The biaxial strain in the (0001) plane at which W4TeSe7 (P3m1) reaches a chosen band gap

For W4TeSe7 (P3m1), the aim was to find the biaxial strain in the (0001) plane at which the band gap reaches 0.54 eV, to within 0.02 eV. The calculations were made with PBE in GPAW 26.7.0. The crystal structures had been relaxed beforehand with PBE+D3(BJ). The calculations can only be carried out at 0, +1, +2 and +3 %, so the answer is limited to these settings.

A first run at +1 % gave a value of 0.66 eV. The result is too high, but a single run cannot indicate the direction. A second run at +2 % gave 0.54 eV. With this result the target is met within the tolerance, after two runs.